Transverse strain of P (R-3m) as a function of strain along [1-100] under uniaxial stress

Target: a transverse strain of -0.28 % ± 0.03 % for P (R-3m), by adjusting the strain along [1-100] under uniaxial stress. Calculations: r2SCAN+D3(BJ), VASP. Runs are restricted to -1, -0.5, +0.5 and +1 %, and no other settings can be requested.

A first run at -1 % yields 0.27 %.

The current result is too high, and a crystal that is stretched in one direction usually shrinks across it. The search therefore moves to +0.5 % and obtains -0.15 %.

The last two runs, joined by a straight line, point to about +0.96 %. The closest setting we can use is +1 %, giving -0.29 %.

This meets the target of -0.28 % within tolerance, and the search ends after three runs in total.